# Selecting from crystals that contain nickel by Young's modulus

Problem: find one of 9 crystals that contain nickel with a Young's modulus of 172.83 GPa, allowing 2.00 GPa. Calculations use EAM in LAMMPS, one candidate at a time. The volume per atom of each candidate is known from earlier calculations and is listed below.

\begin{tabular}{lrr}
\hline
candidate & structure & volume per atom (Å³) \\
\hline
Ni2Cu4Pt & R3m & 11.873 \\
Fe3Ni8Pt & C2/m & 11.194 \\
Fe2Ni3Pd2Pt & Pmm2 & 12.495 \\
CoNiPt2 & Pmm2 & 12.813 \\
Co2Ni4Pt3 & C2/m & 11.945 \\
FeNi2 & CdI2 type & 11.106 \\
CoNi8 & I4/mmm & 10.927 \\
FeNi2Pt & Heusler & 11.511 \\
Fe6CoNi & P4/mmm & 11.598 \\
\hline
\end{tabular}

Earlier results for crystals that contain nickel show that those with a larger volume per atom mostly have a lower Young's modulus. This guides the choice of the next candidate.

1. The first candidate is Fe2Ni3Pd2Pt. Its Young's modulus comes out as 142.61 GPa.
2. This is too low, so a crystal with a smaller volume per atom is tried next: Fe6CoNi, whose volume per atom is 11.598 Å³. It gives 183.06 GPa.
3. A straight line through the last two results puts the target at a volume per atom of about 11.825 Å³. Of the remaining candidates, Ni2Cu4Pt comes nearest (11.873 Å³). It gives 145.50 GPa.

Result: no crystal found. The target was 172.83 GPa, and by the guiding rule the volume per atom of a suitable crystal should lie between 11.598 Å³ and 11.873 Å³. None of the candidates not yet tried has volume per atom in this interval. The nearest value obtained was 183.06 GPa, for Fe6CoNi.